The question addressed here is which strain along a shortest lattice vector under uniaxial stress gives Sb4Te2SeS3 (single layer) a band gap of 1.038 eV, to within 0.007 eV. Runs are carried out with HSE06 in VASP 6.6.1. Prior to these calculations, all structures had been relaxed using PBEsol. It should be borne in mind that the workflow permits runs at 0, +1, +2 and +4 % alone.

The first run, at 0 %, gives 1.066 eV. The first run was made at one end of the range of settings, and its value came out too high. Only settings on one side of it therefore remain, so +1 % was run next, giving 1.040 eV. With 1.040 eV at +1 %, the target of 1.038 eV is met. The search is complete after two runs.